Which biaxial strain in the (111) plane gives Be4TeO7 (F-43m) a density of 4.226 g/cm³? We accept any result within 0.005 g/cm³. To find out, we run PBEsol calculations in VASP. Only the following settings can be chosen for a run: -1.5, -1, -0.5 and 0 %.

We begin at 0 %. The first run gives 4.163 g/cm³.

The current value is too low. Here the physics helps, since stretching a crystal usually lowers its density. The next setting is therefore -1 %. It gives 4.225 g/cm³.

This is within the tolerance. So the search stops here.